Which of 12 crystals that contain ruthenium has a maximum zone-centre phonon frequency without LO shift of 193.18 cm⁻¹, within 20.00 cm⁻¹? Maximum zone-centre phonon frequency without LO shift is calculated for one candidate at a time with MACE-MPA-0 in MACE 0.3.16.

The mean nearest-neighbour distance of each candidate is known from earlier calculations:

```
candidate    structure  mean nearest-neighbour distance (Å)
Ba2HfRuO6       P4/mmm                                2.220
Al2NiAgRu         I4mm                                2.519
Co3Ru       Cu3Au type                                2.551
Ba3CaRu2S9       P-3m1                                2.601
CoNiRu2Si8         R3m                                2.368
KBa3Ru2O9     P6_3/mmc                                2.169
CuPtRuMo9         P4mm                                2.754
NbRuN2        I4_1/amd                                2.104
ZrHfRuN3         P-3m1                                2.207
Sr3Ru2SnO9      P4/mmm                                2.167
CuRu3             Pmm2                                2.615
NbRuN2             P-6                                2.036
```

Trend used for selection, valid for crystals that contain ruthenium: a larger mean nearest-neighbour distance usually goes with a lower maximum zone-centre phonon frequency without LO shift, according to earlier results.

For KBa3Ru2O9, the first candidate, the calculation gives 739.58 cm⁻¹. Too high. Next candidate with a larger mean nearest-neighbour distance: CuPtRuMo9 (2.754 Å), result 205.81 cm⁻¹. This crystal fits the search, which ends after two runs.